At what share of Ti replaced by Sc does Ti (hcp) reach a volume per atom of 21.32 Å³, within 0.50 Å³? I addressed this with a series of PET-OMAD-S calculations in UPET. Calculations can be carried out only at the following settings: 0, 12.5, 50, 87.5 and 100 %.

I began at 12.5 % and obtained 17.35 Å³. The result is too low, but one point cannot show the direction of change, so I added a run at 87.5 %. This gave 22.55 Å³.

Since the results at 12.5 % and 87.5 % bracket the target, I chose 50 %, which lies between them. It gave 19.82 Å³. No available setting reached the target. The neighbouring settings 50 % and 87.5 % gave results on either side of 21.32 Å³, but neither fell within the tolerance. The closer of the two was 87.5 %, with 22.55 Å³, and a linear interpolation between them places the target at about 71 %.